Searching crystals of space group I-42m for a target maximum atomic spin moment

The target is a maximum atomic spin moment of 6.57 μB, within 0.20 μB. There are 12 crystals of space group I-42m to choose from. Candidates are calculated one by one, using PBE+U in VASP. The volume per atom of every candidate is known from earlier calculations. Here they are.

```
candidate   volume per atom (Å³)
Zn3Fe4O6F6                  14.6
SrMn2B2O6                   14.0
NaMn2InTe4                  36.4
YCo2F8                      12.2
Fe6PtGe2O9                  13.8
LaCo2F8                     13.2
GdMn2F8                     13.3
Mg2VF8                      10.7
Gd6Zn16Cu7                  17.3
EuCo4Sn6                    19.7
GdRu4Sn6                    21.6
Eu2Mn9Ru5                   16.1
```

The choice is guided by earlier results. In crystals of space group I-42m, the volume per atom and the maximum atomic spin moment mostly rise together. A larger volume per atom points to a larger maximum atomic spin moment. Gd6Zn16Cu7 is calculated first. The result is 6.97 μB. The value is too high. The next crystal, Eu2Mn9Ru5, has a smaller volume per atom: 16.1 Å³. It gives 6.67 μB. This is the crystal we were looking for.